Volume per atom of Si4SnC (Imm2) as a function of biaxial strain in the (001) plane

For Si4SnC (Imm2), the biaxial strain in the (001) plane is varied until the volume per atom lies within 0.04 Å³ of 17.65 Å³. The volume per atom at each setting is calculated with PET-OMAD-S in UPET 0.3.1. Runs are available only at -3.6, -2.4, -1.2 and 0 %.

The search starts at 0 %, where the value is 18.35 Å³. The result so far is too high. Since stretching a crystal usually gives it more volume, the next run uses −1.2 %, which gives 18.12 Å³. The last two results, joined by a straight line, point to about −3.7 %. We run the nearest available setting, −3.6 %, and obtain 17.64 Å³. The search is complete after three runs, since this value is within the tolerance.